Target: a longitudinal speed of sound of 5.271 km/s, within 0.100 km/s, among 11 crystals of four elements. Candidates are calculated sequentially with MACE-MPA-0 in MACE 0.3.16. Values of volume per atom from earlier calculations are available for all candidates:

```
candidate,structure,volume per atom (Å³)
Na7LiB4O10,P1,11.678
ZrTi5C2N2,C2,12.156
SrAl2SnO6,R3,11.130
MnZn2CdO4,Pm,13.907
NaAgGeS3,P2_1,24.622
Si2Ge4Sn3C,Cm,23.253
Fe6Ni2AsP3,Pm,11.265
Mg2TiGeO6,C2/m,9.735
La2TiFeO6,Amm2,20.808
TaW2CN2,P3m1,10.415
BaZrAl4Au4,P4mm,20.740
```

Earlier results for crystals of four elements show that those with a larger volume per atom mostly have a lower longitudinal speed of sound, and this guides the choice of the next candidate.

We begin with Si2Ge4Sn3C, which gives 4.381 km/s. As the value falls short of the target, a crystal with a smaller volume per atom is chosen next. This is BaZrAl4Au4, at 20.740 Å³, and the result is 3.502 km/s. Against the rule of thumb, BaZrAl4Au4 takes the value further from the target. Clearly the volume per atom is not all that matters, and the search goes on. Since the value is too low, MnZn2CdO4 is tried next because of its smaller volume per atom of 13.907 Å³. Its result is 5.317 km/s. That matches the target within the tolerance, and the search stops.